## Finding the biaxial strain in the (0001) plane that gives AlSbO4 (P3_121) the wanted in-plane stress

Here's a search for the biaxial strain in the (0001) plane at which AlSbO4 (P3_121) has an in-plane stress of -1.43 GPa (tolerance 0.10 GPa). All runs are PBE, done in Quantum ESPRESSO. The calculations can only be done at -3, -1.5, +1.5 and +3 %. Any answer has to come from that set.

The first run, at -1.5 %, gives -0.67 GPa. The current value is too high, and more stretching needs more tensile stress. That makes -3 % the sensible next step. It gave -1.39 GPa. Good enough, as it's inside the tolerance, and the search ends there.